Which biaxial strain in the (001) plane gives Si3GeO8 (C2) the volume per atom we want

Here's the question. At what biaxial strain in the (001) plane does the volume per atom of Si3GeO8 (C2) reach 15.383 Å³, within 0.030 Å³? We answer it with MACE-MPA-0 calculations in MACE. The choices are -1, -0.5, 0, +0.5 and +1 %. Those are the only settings we can run.

At +1 %, the result is 16.027 Å³. That's our starting point. So far the value is too high. We know that stretching a crystal usually gives it more volume. So the next setting is +0.5 %. It gives 15.864 Å³. The straight line through the last two results reaches the target near -0.98 %. So next is -1 %, the closest we have. That gives 15.373 Å³. That is close enough to 15.383 Å³. The search is done after three runs.